The aim here is to find the strain along [100] under uniaxial stress at which MgAlGaO4 (Imma) has a volume per atom of 9.91 Å³, to within 0.01 Å³, using PBEsol in VASP 6.6.1. Runs are only possible at the following settings: -2.4, -1.6, -0.8 and 0 %.

Our first run is at 0 % and gives 9.98 Å³. So far the value is too high. Since stretching a crystal usually gives it more volume, the next run moves to the side that this points to, with -0.8 %, and gives 9.94 Å³. A straight line through the last two runs reaches the target at about -1.40 %. The nearest available setting is -1.6 %, which gives 9.91 Å³. This meets the tolerance, and the search ends here, having taken three runs in total.